For SnS2 (CdI2 type), the biaxial strain in the (0001) plane is to be found at which the volume per atom equals 21.660 Å³ to within 0.030 Å³. The question is answered by calculations with LDA, using SIESTA. No settings other than -0.8, 0, +0.8 and +1.6 % were considered in the calculations.

The value obtained in the first run, at 0 %, is 21.592 Å³.

The next run used +1.6 %, which gave 21.834 Å³. This setting was chosen on the side indicated by physics, since stretching a crystal usually gives it more volume and the preceding value was too low.

The target is estimated at about +0.45 % by a straight line through the two latest runs. The nearest setting that can be used is +0.8 %, and it gives 21.723 Å³.

Between the neighbouring settings 0 % and +0.8 % the result passes through the target 21.660 Å³, but neither setting gives a value within the tolerance. A straight line through the two results meets the target at about +0.42 %. The closer setting is +0.8 %, with 21.723 Å³.